The aim of this series is to determine at which biaxial strain in the (001) plane the volume per atom of ScB2N3 (Cm) reaches 9.01 Å³, within 0.01 Å³. Calculations with PBE in VASP are used to answer this. Runs are possible at 0, +0.5, +1 and +1.5 % and at no other settings.

The initial run was made at 0 % and produced 8.81 Å³.

Because stretching a crystal usually gives it more volume, a value that is too low indicates which side of the range to pursue. The run at +1 % was chosen on that basis and yields 8.94 Å³.

A linear estimate from the last two results places the target at about +1.54 %. The run was made at +1.5 %, the closest setting available, and yielded 9.01 Å³.

This value agrees with the target of 9.01 Å³ within the tolerance, and the search ends here.